# A search among crystals that contain carbon for a given effective electron mass

The target is an effective electron mass of 0.40 mₑ, within 0.05 mₑ. There are 12 crystals that contain carbon to choose from. Each is calculated in turn with PBEsol in VASP 6.6.1. For each candidate, earlier calculations provide the band gap. These values are given in the table.

| candidate | band gap (eV) |
|---|---|
| LiAgCO3 (P2_1/c) | 1.93 |
| RbCdCO3F (P-6m2) | 1.66 |
| Li2CO3 (C2/m) | 4.41 |
| LuScC3N6 (Cm) | 1.93 |
| Al2Ga2CO4 (Cc) | 3.25 |
| Al2TeC (I-42d) | 0.61 |
| ZnSiCS (R3m) | 0.82 |
| Cs2Rb2CuIrC4 (P3m1) | 0.83 |
| Si5CN8 (I-4) | 2.14 |
| SiCO4 (P2) | 6.39 |
| LiCO2 (P2_1/c) | 3.26 |
| CuSeCN (P6_3mc) | 1.82 |

We choose candidates using a trend in earlier results for crystals that contain carbon. In these, the effective electron mass is mostly larger when the band gap is larger.

CuSeCN is the first candidate. It gives 0.47 mₑ. Too high. A crystal with a smaller band gap is next. RbCdCO3F has 1.66 eV and gives 0.39 mₑ. The value fits the target within the tolerance. The search ends after two runs.